**Pressure and the lattice parameter a of TlPbI2Cl (P4/mmm)**

We seek the pressure at which TlPbI2Cl (P4/mmm) has a lattice parameter a of 5.9023 Å, within 0.0200 Å. The answer comes from PBEsol calculations in GPAW 26.7.0. Only the settings 0, 1.5, 3 and 4.5 GPa are available for runs.

The first run, at 0 GPa, gives 6.2362 Å. A value that is too high calls for a change of setting. Since pressure usually shortens the lattice parameters, the change went toward 3 GPa. This gave 5.9978 Å.

A straight line through the last two runs reaches the target at about 4.2 GPa. The nearest available setting is 4.5 GPa. It gives 5.9139 Å. The result lies within the tolerance. No further runs are needed.

The table shows the full set of runs in their original order.

```
pressure (GPa)   a (Å)
0               6.2362
3               5.9978
4.5             5.9139
```